# Which of the crystals that contain zinc has the wanted effective electron mass

We look for a crystal among 10 crystals that contain zinc with an effective electron mass of 0.06 mₑ. A result within 0.01 mₑ counts. Each candidate is calculated on its own with PBEsol in GPAW with local orbitals. The crystal structures were relaxed with r2SCAN before these calculations. We already have the band gap for each candidate from earlier calculations. Here they are.

```
candidate,structure,band gap (eV)
ZnHgS2,Cm,0.4
Zn2Cd2Se3S,Pm,0.8
ZnCd2Te2Se,Imm2,0.5
Zn4SeS3,Pmm2,1.7
Mg2Zn2SeS3,Pmm2,2.1
ZnS,P6_3mc,2.0
MgZn3SeS3,Pm,1.9
MgZnHgS3,P3m1,0.8
Zn5Te4Se,Cm,1.0
Mg3ZnSeS3,Pmm2,2.5
```

For crystals that contain zinc, earlier results show that the band gap and the effective electron mass mostly rise together. So a larger band gap points to a larger effective electron mass. I chose candidates with this in mind.

For MgZn3SeS3, the first candidate, we get 0.17 mₑ. That value is too high. We move to a smaller band gap and take ZnHgS2, whose band gap is 0.4 eV. The result is 0.06 mₑ. It meets the target within the tolerance. The search needed two runs to find this crystal.